For CsAlO2 (Fd-3m), we look for the biaxial strain in the (001) plane giving a volume per atom of 17.390 Å³, accepting results within 0.020 Å³. The calculations use PET-OMat-S in UPET. No intermediate settings are available, as runs are limited to -1, 0, +1 and +2 %.

We start at 0 %, which gives 17.268 Å³.

Because stretching a crystal usually gives it more volume and the current value is too low, the workflow selects +1 % as the next setting. It returns 17.400 Å³.

The run at +1 % gives 17.400 Å³, which is close enough to 17.390 Å³. In total, two runs were needed.